Sought: a crystal among 8 crystals that contain antimony whose mean nearest-neighbour distance is 2.518 Å, within 0.020 Å. The mean nearest-neighbour distance is obtained with PBEsol in VASP 6.6.1, for one candidate at a time. For all candidates, the mean atomic mass is known beforehand. The values are listed below.

```
candidate	mean atomic mass (u)
Al3Ga3Sb2As3P (Cm)	65.8
Al2Ga4SbAs4P (C2)	65.4
LiMnSb2 (P4/nmm)	76.3
Ga4SbAs3 (P3m1)	78.2
Ga4SbAs2P (Pc)	72.7
Ba4Sb3 (I-43d)	130.7
In3Ag3SnSb (Pmm2)	113.6
GeSb2O6 (P-31m)	45.8
```

Earlier results for crystals that contain antimony show that those with a higher mean atomic mass mostly have a larger mean nearest-neighbour distance. This was used to guide the choice of candidates.

The calculation for the first candidate, Ba4Sb3, yields 3.470 Å.

A crystal with a lower mean atomic mass is required, as the last value is too high. Ga4SbAs2P, whose mean atomic mass is 72.7 u, yields 2.424 Å.

The straight line through the two latest results indicates a mean atomic mass of about 77.9 u. Among those left, Ga4SbAs3, at 78.2 u, is nearest. It yields 2.477 Å.

Since the value is too low, a candidate with a higher mean atomic mass is chosen. In3Ag3SnSb (113.6 u) gives 2.894 Å.

Outcome of the search: no match found. The interval from 78.2 u to 113.6 u in mean atomic mass was pointed to by the data and by the selection rule, and no untried candidate is located there. The closest value, 2.477 Å, belongs to Ga4SbAs3.